I want the share of Cl replaced by Br that brings the band gap of KCl (rock salt) to 5.07 eV, within 0.04 eV, and I find it through PBEsol calculations in VASP. The workflow only runs at a fixed set of settings, so I can choose among 0, 25, 50, 75 and 100 % and no other values.

My first run is at 100 % and gives 4.33 eV. Run one was made at the extreme setting and fell short of the target. With the remaining settings all on one side, 75 % came next. Its result was 4.48 eV.

That moved toward the target without reaching it. I continue in the same direction to 50 % and get 4.64 eV. Moving the same way again, I run at 0 %, since the last step did not go far enough. The result is 5.09 eV. With that, the target is met and no further runs are needed.